For AlP (zinc blende), the thickness of a film with (110) faces that brings the minimum direct gap to 4.169 eV within 0.050 eV was sought through calculations with r2SCAN0 in the unnamed code. Relaxation of the crystal structures had been carried out with PBEsol before these calculations. No settings other than 3.9, 7.7, 11.6 and 15.5 Å can be used in the calculations.

Initially, a value of 3.382 eV was obtained at 7.7 Å. As the value was too low and the direction of change was not yet known, a second run was made at 15.5 Å. It gave 3.253 eV. Since the last step led away from the target, the setting was changed to 3.9 Å, on the other side, yielding 4.155 eV. This result is within the tolerance, so the search was concluded.